The lattice parameter b of Ga2InN3 (Cm) as a function of share of Ga replaced by Al

Calculations with SCAN, run in VASP, are used to locate the share of Ga replaced by Al at which the lattice parameter b of Ga2InN3 (Cm) comes to 3.2291 Å, with a tolerance of 0.0030 Å. Calculations are available at 0, 25, 50, 75 and 100 % and at no other settings.

We begin at 50 %, where the calculation yields 3.2595 Å. This is too high. Since a single run does not show in which direction to move, a second run is made at 75 %. It gives 3.2453 Å. The change was right in direction but too small. A run at 100 %, further along, yields 3.2303 Å. That is close enough to the target of 3.2291 Å, so no further run is needed.

All runs described above are collected in the following table, in the order in which they were carried out.

| share replaced (%) | b (Å) |
|---|---|
| 50 | 3.2595 |
| 75 | 3.2453 |
| 100 | 3.2303 |